At which thickness of a hydrogen-capped film with (10-10) faces does the band gap of SiC (wurtzite) come to 2.87 eV, within 0.02 eV? Calculations with WC in GPAW 26.7.0 answer this. The crystal structures come from an earlier relaxation with a different method, r2SCAN. Runs are possible at 8, 10.7, 13.3 and 16 Å only.

The initial setting is 10.7 Å, and the result is 2.62 eV. The value is too low, and a single run gives no direction, so the next run uses 8 Å. It yields 2.86 eV. This result is close enough to 2.87 eV, and the search ends after two runs.